Shear strain between [0001] and [11-20] as a route to a target minimum optical phonon frequency in Al4C3 (R-3m)

At which shear strain between [0001] and [11-20] does the minimum optical phonon frequency of Al4C3 (R-3m) reach 172.6 cm⁻¹, within 0.4 cm⁻¹? Calculations with PBEsol0 in the unnamed code answer this. Runs could be performed at 0, +1.8, +3.6 and +5.4 % and at no other settings.

Starting at 0 %, the value obtained is 177.8 cm⁻¹.

With the first run placed at the extreme end of the range and its result too high, the search could only move in one direction. +3.6 % was therefore tried next, giving 172.5 cm⁻¹. Since this is within the tolerance of the target value, the search was complete after two runs.